## Targeting a specified mean nearest-neighbour distance in YScN2 (C2) through control of biaxial strain in the (010) plane

The question addressed is which biaxial strain in the (010) plane brings the mean nearest-neighbour distance of YScN2 (C2) to 2.278 Å, within 0.002 Å. Answers are obtained from MACE-MPA-0+D3(BJ) calculations carried out in MACE. Calculations are available only at the following settings: -2, -1, 0, +1 and +2 %.

At 0 %, the initial calculation yields 2.286 Å. So far the value is too high. It is known that stretching a crystal usually moves its atoms apart. The search therefore moves to -2 %, and the result is 2.266 Å. The last two results, joined by a straight line, point to about -0.8 %. Calculation at the nearest available setting, -1 %, returns 2.277 Å. With this result inside the tolerance, the search is complete after three runs.

The following table summarises all runs in the sequence in which they were performed.

| strain (%) | mean nearest-neighbour distance (Å) |
|---|---|
| 0 | 2.286 |
| -2 | 2.266 |
| -1 | 2.277 |